### Finding the biaxial strain in the (001) plane at which AlGa2As3 (Imm2) reaches a target band gap

To find the biaxial strain in the (001) plane that brings the band gap of AlGa2As3 (Imm2) to 1.654 eV (tolerance 0.020 eV), we ran a series of HSEsol calculations in VASP. Structural relaxation had been carried out beforehand with PBEsol. Only the settings -1.6, -0.8, 0, +0.8 and +1.6 % are accessible in the present set of runs.

Starting from +1.6 %, we obtain 1.414 eV. +0.8 % was tried next, because the first run, made at the end of the range of settings, gave a value that was too low and left candidates on one side only. It gave 1.541 eV. From a straight line through the two most recent points, the target lies at roughly +0.09 %. At 0 %, the closest setting available, we obtain 1.667 eV. This lies within the tolerance, and the search for 1.654 eV ended after three runs.